Here's the question. At what biaxial strain in the (11-20) plane does the volume per atom of Si3N4 (P6_3/m) reach 10.766 Å³, within 0.010 Å³? We answer it with PBEsol calculations in VASP. We can't pick any setting we like. We can run at 0, +0.75, +1.5 and +2.25 %, and only there.

Let's begin at 0 %. We get 10.476 Å³. Right now we are too low. Here is the physics: stretching a crystal usually gives it more volume. That points to +1.5 %. The result is 10.672 Å³.

Put a straight line through those two points. The target sits at roughly +2.22 %. We run +2.25 %, the nearest setting, and get 10.770 Å³. That is inside the tolerance. We end the search after three runs.